### Which of the crystals that contain gallium has the desired minimum direct gap?

The aim was to find, among 8 crystals that contain gallium, a crystal whose minimum direct gap is 2.13 eV to within 0.20 eV. Each candidate was calculated separately using G0W0@r2SCAN in VASP 6.6.1. Structural relaxation was carried out separately, with PBEsol, prior to these calculations.

Below, the candidates are listed with their mean atomic mass, known in advance.

```
candidate	mean atomic mass (u)
AlGa2Au3O6 (C2/m)	71.1
AlGa2Ag3O6 (C2/m)	48.8
Na2GaH4ClO4 (P4/nmm)	18.3
AlGa2Cu3O6 (C2/m)	37.8
Li3AlGa2O6 (P-31m)	23.6
Ga2HgSe2 (C2/m)	99.6
AlGaAsP (Pmm2)	50.7
GaBN2 (P3m1)	27.1
```

Among crystals that contain gallium, a higher mean atomic mass has generally gone together with a smaller minimum direct gap in earlier results. The selection here is guided accordingly. Starting with AlGa2Ag3O6, the result is 2.54 eV. Since the result is above the target, I chose a crystal with a higher mean atomic mass, namely AlGaAsP (50.7 u), which gave 2.26 eV. This crystal is therefore the one that was sought.